The task is to find the strain along [001] under uniaxial stress at which SiO2 (C222_1) has a band gap of 6.193 eV, within 0.006 eV. Calculations with r2SCAN in VASP provide the answer. All calculations use geometries relaxed beforehand with PBE. For this task, you pick your runs from -2, -1, 0, +1 and +2 % and from nothing else.

The search begins at 0 %, which gives 6.156 eV. This lies too low. To learn which way the value moves, a second run at +1 % follows, giving 6.108 eV.

A linear estimate from the last two runs points to about -0.8 %. You take the closest setting, -1 %, and get 6.190 eV. With this result the search is complete.

For reference, the table below repeats each run from this section in the order in which it was performed.

\begin{tabular}{lr}
\hline
strain (\%) & band gap (eV) \\
\hline
0 & 6.156 \\
1 & 6.108 \\
-1 & 6.190 \\
\hline
\end{tabular}